Using the unnamed code and r2SCAN+D3(BJ), we sought the pressure at which the volume per atom of Ga2In2AsN3 (P3m1) comes to 15.68 Å³, with a tolerance of 0.04 Å³. The calculations are limited to 0, 1, 2, 3 and 4 GPa.

At 0 GPa, the starting value is 16.10 Å³.

So far the result is too high, and pressure lowers the volume per atom. The search therefore moves to 2 GPa, with 15.65 Å³.

This lies close enough to the target of 15.68 Å³, and the search is complete after two runs.

Between the runs, an interpolation puts exactly 15.68 Å³ near 1.87 GPa.